Which crystal has a formation energy of -2.2954 eV/atom, within 0.0900 eV/atom? There are 10 crystals that contain tungsten to choose from. We calculate the formation energy for one at a time, with PBE in VASP. Each candidate's mean nearest-neighbour distance is known from earlier calculations and is shown in the table.

\begin{tabular}{lr}
\hline
candidate & mean nearest-neighbour distance (Å) \\
\hline
ZrWN2 (P-6) & 2.1075 \\
Sr2WO5 (Pnma) & 2.0598 \\
Ta2WGe6 (C222) & 2.6613 \\
Cd2WGeO6 (R3) & 2.0324 \\
CrWSi2Ge2 (Amm2) & 2.5902 \\
NbWCO (P3m1) & 2.0380 \\
ZrW2N3 (P3m1) & 1.9953 \\
W4Si7Ge (Pm) & 2.6085 \\
W2Mo3N5 (P-6m2) & 2.1774 \\
WSi2 (fluorite) & 2.5505 \\
\hline
\end{tabular}

Among crystals that contain tungsten, a larger mean nearest-neighbour distance mostly goes with a higher formation energy. This is known from earlier results, and it guides our choice.

1. For Ta2WGe6, the first candidate, we get -0.0903 eV/atom.
2. We are too high. A crystal with a smaller mean nearest-neighbour distance should help. Sr2WO5 has 2.0598 Å and gives -2.7195 eV/atom.
3. Draw a straight line through the last two points. It meets the target near a mean nearest-neighbour distance of 2.1568 Å. The closest remaining candidate is W2Mo3N5 (2.1774 Å). The result is -0.2377 eV/atom.
4. A linear estimate from the last two results gives a mean nearest-neighbour distance of about 2.0799 Å. Among the crystals left, ZrWN2 is nearest, at 2.1075 Å. There we get -1.0030 eV/atom.

The results so far and the search rule place the wanted mean nearest-neighbour distance between 2.0598 Å and 2.1075 Å. None of the untried candidates has a mean nearest-neighbour distance in that range. The closest result was that of Sr2WO5, at -2.7195 eV/atom. The search ends here after four runs.